A crystal with a substitution energy of 2.45 eV, within 0.09 eV, is sought among 12 thallium-doped crystals. One candidate at a time is calculated with MACE-MPA-0 in MACE 0.3.16. The distance to the site's neighbours of each candidate is known from earlier calculations. The values are listed below.

| candidate | crystal structure | defect | mean distance to neighbours (Å) |
|---|---|---|---|
| Al2HgS4 | spinel | Tl-doped, cell of 28 atoms | 2.54 |
| Ge7Sn | Amm2 | Tl-doped, cell of 32 atoms | 2.64 |
| SnPb3S4 | P4/mmm | Tl-doped, cell of 32 atoms | 3.13 |
| Zn3AlInO6 | R3m | Tl-doped, cell of 44 atoms | 2.20 |
| MgPb2Te2Se | P3m1 | Tl-doped, cell of 24 atoms | 3.30 |
| NiSi3P4 | Fmm2 | Tl-doped, +0.75% biaxial strain in the (110) plane, cell of 32 atoms | 2.55 |
| SiB3 | Imma | Tl-doped, cell of 64 atoms | 2.23 |
| BaIn2O4 | P2_1/m | Tl-doped, cell of 28 atoms | 2.34 |
| Lu2CdS4 | spinel | Tl-doped, cell of 28 atoms | 2.77 |
| WSi2 | P6_222 | Tl-doped, cell of 27 atoms | 2.73 |
| In4CuAg3Te8 | P-4 | Tl-doped, cell of 32 atoms | 2.94 |
| MgZnCd2TeS3 | Pm | Tl-doped, cell of 32 atoms | 2.79 |

For thallium-doped crystals, earlier results link the distance to the site's neighbours to the substitution energy. Those with a larger distance to the site's neighbours mostly have a lower substitution energy. The search makes use of this trend.

The first candidate is Tl-doped NiSi3P4, with a substitution energy of 1.40 eV. Too low a result calls for a smaller distance to the site's neighbours. The candidate Tl-doped SiB3, at 2.23 Å, gives 1.95 eV. This result is too low, so the next candidate should have a smaller distance to the site's neighbours. It is Tl-doped Zn3AlInO6, with a distance to the site's neighbours of 2.20 Å, and gives 2.46 eV. The result agrees with the target of 2.45 eV within the tolerance. This crystal is the one looked for.